Which of the crystals that contain sulfur has the wanted minimum direct gap

Which of 13 crystals that contain sulfur has a minimum direct gap of 1.89 eV, within 0.08 eV? Candidates are calculated one by one with revPBE in GPAW. Already at hand is the mean atomic mass of every candidate:

```
candidate  structure  mean atomic mass (u)
CaBe2CS         P3m1                  20.4
KNbS3            R3m                  45.6
Mg3SO2         P-3m1                  22.8
Al2CdS4       spinel                  42.1
Ge2Se3S           C2                  69.0
NaNbS2      P6_3/mmc                  45.0
BiHS          P4/nmm                  80.7
ZnAl2S4       spinel                  35.4
MgPbSeS          R3m                  85.6
MgGeSeS          R3m                  52.0
MgAl2S4       spinel                  29.5
MgZn2SeS2       P3m1                  49.7
PbS        rock salt                 119.6
```

In earlier results on crystals that contain sulfur, mean atomic masses and minimum direct gaps mostly move in opposite directions: a higher mean atomic mass, a smaller minimum direct gap. That guides the choice.

The first candidate is BiHS. Its minimum direct gap comes out as 1.46 eV. To bring the value up, the next candidate has a lower mean atomic mass: Ge2Se3S (69.0 u). It returns 1.92 eV. At 1.92 eV, Ge2Se3S is close enough to 1.89 eV. This took two runs in all.